Screening crystals that contain tin by their band gap

We search among 11 crystals that contain tin for one whose band gap equals 3.261 eV to within 0.100 eV. Each candidate is calculated in turn, using r2SCAN in GPAW. It should be kept in mind that the geometries come from a prior relaxation with PBEsol.

We already have the mean atomic mass for all candidates, and it is listed below.

```
candidate            mean atomic mass (u)
Zr2GeSnO8 (I-42m)                   41.81
Cu3Ag3Sn2 (Pmm2)                    93.96
GeSnS2 (Pm)                         63.86
TiSnPb2O6 (P4/mmm)                  67.70
Si3Sn (Fmm2)                        50.74
CdSn2Cl6 (P-31m)                    62.50
Cs2GeSnBr6 (P4/mmm)                 93.66
Ta3Sn (Pm-3n)                      165.39
SiGe2SnO8 (C2)                      35.00
GeSnO4 (P-4m2)                      42.56
Hg2SnTeSe2 (Imm2)                  134.24
```

For crystals that contain tin, earlier results suggest that the mean atomic mass and the band gap tend to move in opposite directions: a higher mean atomic mass mostly comes with a smaller band gap. This guides the choice of candidates.

For the first candidate, CdSn2Cl6, the band gap is found to be 1.940 eV. The result falls short of the target. We therefore choose SiGe2SnO8, with its lower mean atomic mass of 35.00 u, and the calculation gives 3.596 eV. The linear estimate based on the two most recent results is a mean atomic mass of about 40.56 u. Zr2GeSnO8 comes closest among the remaining crystals, at 41.81 u, and gives 3.208 eV. This is within the tolerance around the target of 3.261 eV, so the crystal sought has been found.